How to tune the lattice parameter b of GaB5P2N4 (Cm) through the pressure

Our goal is a lattice parameter b of 2.768 Å for GaB5P2N4 (Cm), within 0.002 Å, and the setting we can change is the pressure. We find it by running GFN1-xTB calculations in tblite. To answer this, we work with a short list of settings: 0, 0.5, 1 and 2 GPa. No other settings can be used for the runs.

The first run, at 0.5 GPa, gives 2.803 Å. Let us use what we know from physics. The current value is too high, and pressure usually shortens the lattice parameters. That points us toward 2 GPa, and the calculation gives 2.768 Å. The result at 2 GPa is 2.768 Å, and this is close enough to 2.768 Å. In total we needed two runs.